A crystal with a chosen defect formation energy among sulfur vacancies

Which of 10 sulfur vacancies has a defect formation energy of 2.414 eV, within 0.100 eV? Runs with PBE+D3(BJ) in VASP test one candidate at a time. Table: maximum shift of a host atom for each candidate, from earlier calculations.

```
candidate	crystal structure	defect	max. shift of a host atom (Å)
WMo3Se2S6	Cm	S vacancy (site 3 of 6), cell of 23 atoms	0.035
TiSeS	P-3m1	S vacancy, cell of 23 atoms	0.172
MoSeS	P3m1	S vacancy (site 2 of 4), cell of 35 atoms	0.085
Ta2Se3S	P3m1	S vacancy, cell of 23 atoms	0.104
NbS2Cl2	C2/m	S vacancy (site 2 of 2), cell of 29 atoms	0.865
HfS2	CdI2 type	S vacancy, cell of 26 atoms	0.310
WMoSeS3	P3m1	S vacancy (site 4 of 6), cell of 35 atoms	0.067
TiSnSeS3	Pm	S vacancy (site 1 of 3), cell of 23 atoms	0.403
TaMo3Te3S5	Pm	S vacancy (site 4 of 5), cell of 23 atoms	0.244
TaNbS4	P6_3/mmc	S vacancy (next to 3 Nb), cell of 35 atoms	0.337
```

Guide for the search: in earlier results for sulfur vacancies, the defect formation energy is mostly lower where the maximum shift of a host atom is larger.

Start with the S vacancy in NbS2Cl2. The run gives 0.848 eV.

Too low. So the next candidate has a smaller maximum shift of a host atom. This is the S vacancy in TaNbS4, at 0.337 Å. Result: 2.450 eV.

It matches 2.414 eV within the tolerance. The search ends with this crystal.